For VSi2 (P6_222), the question was at which thickness of a film with (0001) faces its mean nearest-neighbour distance would equal 2.4342 Å, to within 0.0020 Å. Runs with PBEsol in GPAW 26.7.0 were made to answer it. Runs were possible at 4.2, 8.4, 12.6 and 16.9 Å and at no intermediate or further settings.

The first value obtained, at 8.4 Å, was 2.4686 Å. The value was too high. Since one run alone did not show which way to go, a second run followed at 16.9 Å, giving 2.4734 Å.

Since the last step had led away from the target, the search turned to the other side, to 4.2 Å, which gave 2.4341 Å. This was within the tolerance, and the search ended there.